Suppose a work function of 3.799 eV is required, within 0.050 eV. Which of 9 films with (101) faces provides it? We calculate candidates one at a time, using Quantum ESPRESSO with PBEsol.

The mean nearest-neighbour distance of each candidate is known from earlier calculations and is listed in the table below.

```
candidate      crystal structure    film  mean nearest-neighbour distance (Å)
KNi2Se2(101)              I4/mmm   3.7 Å                                2.449
Na2Au(101)                I4/mcm  11.0 Å                                2.891
Fe2B(101)                 I4/mcm   6.4 Å                                2.049
Zr2Rh(101)                I4/mcm   4.2 Å                                2.542
Zr2Si(101)                I4/mcm  10.3 Å                                2.713
Co2B(101)                 I4/mcm   7.9 Å                                2.050
TaP4(101)                 P4/mmm   5.4 Å                                2.276
SrCo2P2(101)              I4/mmm   7.1 Å                                2.320
RbFe2As2(101)             I4/mmm   7.2 Å                                2.523
```

Earlier results for films with (101) faces show that those with a larger mean nearest-neighbour distance mostly have a smaller work function. This guides the choice of the next candidate. Starting with Fe2B(101), the calculation gives a work function of 4.422 eV. To bring the value down, SrCo2P2(101) is calculated (mean nearest-neighbour distance 2.320 Å, larger): 4.239 eV. To bring the result down, the search picks a crystal with a larger mean nearest-neighbour distance: RbFe2As2(101) (2.523 Å). It gives 3.783 eV. This is the crystal we were looking for, so the search ends.